A crystal with an effective hole mass of 0.324 mₑ, within a tolerance of 0.040 mₑ, is sought among 13 crystals that contain carbon. Calculations are performed one crystal at a time, with SCAN in VASP 6.6.1.

Earlier calculations provide the band gap for every candidate, as shown below.

| candidate | structure | band gap (eV) |
|---|---|---|
| BaMgC4 | Cmmm | 2.2 |
| Si2SnC3 | I-4m2 | 1.4 |
| Si13C | R3 | 0.9 |
| NaAsCO | R3m | 3.1 |
| Si2GeC3 | P6_3mc | 2.2 |
| Si5C7 | P1 | 1.2 |
| SrMgC4 | Cmmm | 2.3 |
| NaPCO | R3m | 2.8 |
| CaCN2 | R-3m | 3.9 |
| NaCNO | R3m | 5.0 |
| CaMgC4 | Cmmm | 2.3 |
| HfSi4GeC6 | P3m1 | 1.0 |
| Zr2Si3C5 | P3m1 | 1.1 |

Earlier results for crystals that contain carbon show that those with a larger band gap mostly have a larger effective hole mass. This is used to guide the choice of candidates.

BaMgC4 was calculated first and yielded 1.326 mₑ. Since the value was above the target, Si13C was tried next, with a smaller band gap of 0.9 eV. The result was 0.303 mₑ. With this result inside the tolerance, the search among the crystals was concluded after two runs.